## A crystal with a given Debye temperature among crystals that contain hafnium

Which of 15 crystals that contain hafnium has a Debye temperature of 373.67 K, within 10.00 K? The Debye temperature is calculated one candidate at a time with PET-OMat-S in UPET 0.3.1. Earlier calculations provide the mean nearest-neighbour distance for all candidates. They are listed here.

| candidate | structure | mean nearest-neighbour distance (Å) |
|---|---|---|
| Hf2Ti4CN | P-3m1 | 2.351 |
| BaHfTi2O6 | P4/mmm | 2.089 |
| HfNiSiGe | P2_1/m | 2.444 |
| HfNbSiC | P4/mmm | 2.447 |
| HfVO4 | I4_1md | 1.971 |
| Zr5HfC2N4 | Pm | 2.297 |
| HfRuN2 | P4/mmm | 2.199 |
| Zr4Hf3N7 | C2/m | 2.263 |
| Hf2W3N5 | P-6m2 | 2.198 |
| HfTi2Nb2C2N3 | Imm2 | 2.187 |
| HfVRu2O8 | P-4m2 | 1.980 |
| HfWSiC | R3m | 2.299 |
| HfMnGa2 | Cmmm | 2.731 |
| HfTiRu4Si4 | P4/mmm | 2.482 |
| HfO2 | Pca2_1 | 2.070 |

For crystals that contain hafnium, a larger mean nearest-neighbour distance mostly goes with a lower Debye temperature. The choice of candidate follows this.

The search begins with HfMnGa2. The calculated Debye temperature is 264.33 K.

This is too low. A crystal with a smaller mean nearest-neighbour distance is next: HfTiRu4Si4, with 2.482 Å. It gives 364.84 K.

That is within the tolerance, so this crystal is the one sought. The search took two runs.